The task is to find which of 10 crystals that contain niobium has a volume per atom of 18.42 Å³, within 0.50 Å³. For this, the volume per atom of one candidate after another is calculated with vdW-DF-cx, using SIESTA.

Before the search is started, the mean atomic mass is known for every candidate, as shown below.

| candidate | structure | mean atomic mass (u) |
|---|---|---|
| SrNbO3 | cubic perovskite | 46 |
| Zr2Ti2NbN5 | Immm | 44 |
| NbSbBr | P3m1 | 98 |
| Sr2TiNbO6 | P4/mmm | 41 |
| LiNbO3 | C2/m | 30 |
| La2ScNb | Pmm2 | 104 |
| NbPI | P-6m2 | 84 |
| Li2NbCo3O8 | R-3m | 29 |
| NaNbSe2 | P6_3/mmc | 68 |
| Zr2NbN3 | Immm | 53 |

The choice of candidates can be guided by earlier results for crystals that contain niobium. In those, the volume per atom was mostly larger when the mean atomic mass was higher. The calculation is first made for Zr2NbN3, giving 11.49 Å³. The value is too low. The next candidate is therefore NbPI, whose mean atomic mass of 84 u is higher, and 22.41 Å³ is found for it. If a straight line is drawn through the last two results, the target is expected at a mean atomic mass of about 73 u. The closest candidate left is NaNbSe2 (68 u), for which 20.46 Å³ is obtained. The search ends without a match. From the results obtained so far and the rule used to guide the search, the wanted crystal is expected to have a mean atomic mass between 53 u and 68 u, but none of the untried candidates falls in that range. The closest result, 20.46 Å³, was obtained for NaNbSe2.